**Finding the strain along [010] under uniaxial stress that gives MgGe2SnSb4 (Cm) a chosen transverse strain**

At which strain along [010] under uniaxial stress does the transverse strain of MgGe2SnSb4 (Cm) reach -0.436 %, within 0.050 %? Calculations with MACE-MPA-0 in MACE answer this. Calculations are available only at the following settings: -3, -1.5, +1.5 and +3 %.

The first run, at -3 %, gives 0.537 %. It helps here to recall that a crystal that is stretched in one direction usually shrinks across it. The value obtained so far is too high, so the next run uses -1.5 %, on the side this indicates, and yields 0.246 %. A linear estimate from the last two runs places the target near +2.0 %. We take the nearest available setting, +1.5 %, and obtain -0.236 %. A straight line through the last two points meets the target at about +2.7 %. The nearest available setting, +3 %, yields -0.467 %. This is close enough to the target, and no further run is needed.